Among 14 crystals of space group P2/m, the aim was to find one with a mean nearest-neighbour distance of 2.230 Å, within 0.020 Å. Each candidate was calculated separately with r2SCAN+D3(BJ) in the unnamed plane-wave code. The mean atomic mass of each candidate was already known and is listed in the following table.

```
candidate	mean atomic mass (u)
HfPtSe4	115
SiGeSn2O8	39
Bi4Te3S3	131
ZrTaSn2Se8	95
ZrSnS4	56
ZrPtSe4	100
Hf3TaSe6S2	105
Sc4S3O3	32
NbPtSe2S2	85
ZrHfSe4	98
ScTaBi2Cl2	119
ZrTiSe4	76
TaPtS4	84
HfSnS4	71
```

The choice was guided by earlier results for crystals of space group P2/m, in which a higher mean atomic mass was mostly found together with a larger mean nearest-neighbour distance.

First, NbPtSe2S2 was calculated, giving a mean nearest-neighbour distance of 2.467 Å. This was too high, so a crystal with a lower mean atomic mass was chosen next: ZrSnS4, whose mean atomic mass was 56 u. It gave 2.554 Å. The result for ZrSnS4 moved away from the target, against the rule of thumb, which showed that the mean atomic mass was not all that mattered. The search continued. Because the result was too high, the search turned to a lower mean atomic mass. Sc4S3O3, with a mean atomic mass of 32 u, gave 2.240 Å. This was the crystal that was being looked for, so the search ended.